**Worked exercise: searching films with (111) faces that contain palladium for a given surface energy**

There are 13 candidates, all of them films with (111) faces that contain palladium. We want one with a surface energy of 1.9 J/m², accurate to 0.1 J/m². The calculations use PET-OMat-S, run in UPET.

For each candidate, the mean nearest-neighbour distance is known from earlier work. We list them here.

| candidate | crystal structure | film | mean nearest-neighbour distance (Å) |
|---|---|---|---|
| PdSe2(111) | Pa-3 | 10.9 Å | 2.5306 |
| PdPt3(111) | Cu3Au type | 4.6 Å | 2.7599 |
| AuPd3(111) | Cu3Au type | 9.1 Å | 2.8147 |
| CoPd3(111) | Cu3Au type | 8.9 Å | 2.6515 |
| Fe3Pd(111) | Cu3Au type | 4.3 Å | 2.5063 |
| PdSb2(111) | Pa-3 | 3.7 Å | 2.8222 |
| Cu3Pd(111) | Cu3Au type | 8.6 Å | 2.5919 |
| LaPd3(111) | Cu3Au type | 4.8 Å | 2.8358 |
| Pd(111) | fcc | 6.7 Å | 2.7850 |
| FePd3(111) | Cu3Au type | 6.7 Å | 2.6842 |
| LiPd3(111) | Cu3Au type | 4.5 Å | 2.7056 |
| Ag3Pd(111) | Cu3Au type | 7.1 Å | 2.8536 |
| ScPd3(111) | Cu3Au type | 6.8 Å | 2.7843 |

Earlier results for films with (111) faces that contain palladium show a trend. Those with a larger mean nearest-neighbour distance mostly have a lower surface energy. We use this to guide the choice.

1. A first calculation for ScPd3(111) yields a surface energy of 1.4 J/m².
2. We are below the target. We therefore move to a smaller mean nearest-neighbour distance. The candidate CoPd3(111) has 2.6515 Å and gives 1.4 J/m².
3. The last result lies below the target. We pick Fe3Pd(111), since its mean nearest-neighbour distance of 2.5063 Å is smaller. Its result is 1.9 J/m².

The value matches the target within the tolerance. This crystal is the one sought, found after three runs.